To find which of 10 crystals that contain niobium has a Young's modulus of 221 GPa within 10 GPa, I calculated the candidates one by one using SevenNet 0.13.0 at the SevenNet-l3i5 level.

Earlier calculations give the volume per atom for every candidate, as shown below.

```
candidate   structure  volume per atom (Å³)
KNaTaNbO6          R3                13.106
Ta2Nb4Se15         Cm                27.270
TaNb2C3          Amm2                11.727
NbCo3Cu3Ru      P-4m2                12.333
NbWC             P3m1                13.656
TaNbN2           P321                11.712
TaNb3O8          Cmmm                12.251
Nb3V3As2          R32                15.428
TiNbN2           Pmm2                10.546
Hf2NbMoN4       I-4m2                11.336
```

In earlier results for crystals that contain niobium, those with a larger volume per atom mostly had a lower Young's modulus. I relied on this when choosing the next candidate.

I began with TiNbN2, which gave 364 GPa. With the result too high, a larger volume per atom was called for, and Nb3V3As2 (15.428 Å³) came next, giving 216 GPa. This crystal is the one that was sought, and the search ended after two runs.